The question here is the biaxial strain in the (001) plane at which the volume per atom of InSb (rock salt) comes to 28.66 Å³, within 0.03 Å³. It is answered by calculations with r2SCAN in VASP. Calculations can be done at 0, +0.5, +1 and +1.5 % and at no other setting.

Starting at 0 %, the result is 28.20 Å³.
It is known that stretching a crystal usually gives it more volume. With the current value too low, the search continues at +0.5 %, which yields 28.43 Å³.
A linear estimate from the last two runs puts the target at about +1.00 %. The nearest available setting, +1 %, gives 28.64 Å³.
This agrees with 28.66 Å³ to within the tolerance, and the search is complete.